Finding the pressure at which Zr (hcp) reaches a target lattice parameter a

This part of the report searches for the pressure that gives Zr (hcp) a lattice parameter a of 3.19 Å, within 0.01 Å, based on calculations with EAM in LAMMPS 22 Jul 2025. Only the settings 0, 2, 4 and 8 GPa were available for the runs.

A first run was made at 0 GPa and gave 3.23 Å. It is known that pressure usually shortens the lattice parameters. As the current value was too high, this pointed towards 4 GPa, and that run returned 3.19 Å. This value is sufficiently close to the target, and so no further runs were needed.